This search looked for the biaxial strain in the (0001) plane that brought the in-plane stress of TaNb5C6 (P-6) to -7.07 GPa, within 0.70 GPa, using SevenNet-0 calculations in SevenNet. No runs were possible at settings other than -2, -1, +1 and +2 %.

A first run was made at -1 %, giving -3.76 GPa.

The value so far was too high. Since more stretching needs more tensile stress, the next run used -2 %, which gave -7.53 GPa.

Since this lay within the tolerance, the search was complete.

Interpolating between the runs put exactly -7.07 GPa at about -1.88 %.